The objective is a density of 5.63 g/cm³ for Ga2O3 (C2/m), to within 0.01 g/cm³, by adjusting the biaxial strain in the (001) plane. Each run is a GFN1-xTB calculation in tblite. Only the following settings can be evaluated: -2.4, -1.6, -0.8 and 0 %.

The first run, at −2.4 %, gives 5.76 g/cm³. At this stage the result is too high. It is known that stretching a crystal usually lowers its density. The search therefore moves to −1.6 %, where the value is 5.69 g/cm³.

Drawing a straight line through the two most recent results gives an estimate of about −0.91 %. At −0.8 %, the nearest setting available, the value is 5.63 g/cm³. This is within the tolerance of the target, and the search ends.

All runs discussed in the preceding text are summarized in the table below, in order of execution.

| strain (%) | density (g/cm³) |
|---|---|
| −2.4 | 5.76 |
| −1.6 | 5.69 |
| −0.8 | 5.63 |